To find the biaxial strain in the (001) plane that gives Al2NiRu (P4/mmm) a mean nearest-neighbour distance of 2.568 Å within 0.004 Å, I ran PBEsol calculations in VASP 6.6.1. The available settings for runs are -3, -1.5, 0, +1.5 and +3 %, and no others.

Starting at 0 % gives 2.535 Å. The value so far is too low. Since stretching a crystal usually moves its atoms apart, the next run was +1.5 %, which gave 2.552 Å. The last two runs give a linear estimate of about +2.9 %. The next run is at +3 %, the nearest setting, and gives 2.570 Å. This meets the target of 2.568 Å within the tolerance, and the search stops after three runs.